Setting the minimum direct gap of La2TeS2 (I4/mmm) by adjusting the pressure

Here the goal is a minimum direct gap of 1.71 eV for La2TeS2 (I4/mmm), within 0.03 eV, and the setting to vary is pressure. All runs use G0W0@PBE in VASP 6.6.1. For the structures themselves, a prior relaxation with PBEsol was used. Settings other than 0, 2, 4 and 6 GPa could not be run, so only those values are covered.

I began at 4 GPa and got 1.54 eV. The result falls short, but one point can't tell which way to move. At 6 GPa, the second run gives 1.40 eV. From a linear estimate through the last two runs, the target should be near 1.6 GPa. The closest available setting, 2 GPa, gives 1.72 eV. With that, the target is met within tolerance and no further runs are needed.